**Target band gap in crystals of space group P4/nmm**

Goal: find one of 13 crystals of space group P4/nmm with a band gap of 1.76 eV, within 0.20 eV. Candidates are calculated one by one with HSE06 in VASP. Structure relaxation was done with PBEsol prior to the calculations listed here.

Each candidate's mean atomic mass is already known. It is listed below.

\begin{tabular}{lr}
\hline
candidate & mean atomic mass (u) \\
\hline
HfSiSe & 95.2 \\
RbNaO & 41.5 \\
BaCuTeF & 86.9 \\
KMnSb & 71.9 \\
NaAgTe & 86.2 \\
CsLiSe & 72.9 \\
BaClF & 63.9 \\
PbClF & 87.2 \\
ZrSiTe & 82.3 \\
CsRbSnI6 & 122.1 \\
Na2GaH4ClO4 & 18.3 \\
CsHfSb & 144.4 \\
LaTeF & 95.2 \\
\hline
\end{tabular}

The search relies on a rule for crystals of space group P4/nmm. From earlier results, those with a higher mean atomic mass mostly show a smaller band gap. The first candidate is RbNaO. Its band gap comes out as 2.03 eV. Too high. We pick a candidate with a higher mean atomic mass, BaClF (63.9 u). The result is 6.82 eV. The result for BaClF moved away from the target, against the rule of thumb. So mean atomic mass is not all that counts. The search goes on. To bring the value down, CsHfSb (mean atomic mass 144.4 u, so higher) is tried: 0.00 eV. A straight line through the last two results puts the target at a mean atomic mass of about 123.6 u. Among those left, CsRbSnI6 comes nearest (122.1 u). It gives 0.64 eV. The last two results give a linear estimate: a mean atomic mass of about 83.1 u. Of the candidates left, ZrSiTe is closest, at 82.3 u. It gives 0.00 eV. Against the rule of thumb, ZrSiTe moved away from the target. Other factors than mean atomic mass matter too. We go on. Since the result is too low, the next candidate should have a lower mean atomic mass. We choose KMnSb, with 71.9 u, and obtain 1.82 eV. This is the one that was looked for. The search stops after six runs.